W2MoSi6 (C222): setting the formation energy by changing the share of Si replaced by Ge

At which share of Si replaced by Ge does the formation energy of W2MoSi6 (C222) reach 0.0311 eV/atom, within 0.0200 eV/atom? Calculations with PET-MAD-S 1.6+D3(BJ) in UPET 0.3.1 answer this. Only the values 0, 33.3, 50, 83.3 and 100 % can be sampled in the calculations.

The search begins at 50 %, which gives -0.1361 eV/atom. The value is too low. A second run, at 83.3 %, is needed to see which way to go. It gives -0.0188 eV/atom. The last two runs, joined by a straight line, point to about 97 %. At 100 %, the nearest available setting, the result is 0.0306 eV/atom. The result is within the tolerance, so the search stops. In total we made three runs.